The task is to find the strain along [1-100] under uniaxial stress that gives WS2 (P6_3/mmc) a density of 7.56 g/cm³, to within 0.01 g/cm³. The density is calculated with MACE-MPA-0+D3(BJ) in MACE. The available runs are limited to -1, 0, +1 and +2 %.

At 0 %, the calculation yields 7.65 g/cm³. The current value is too high. Since stretching a crystal usually lowers its density, the setting should move accordingly. The next run uses +2 %. Its value is 7.57 g/cm³. The result falls within the tolerance around the target. The search is complete after two runs.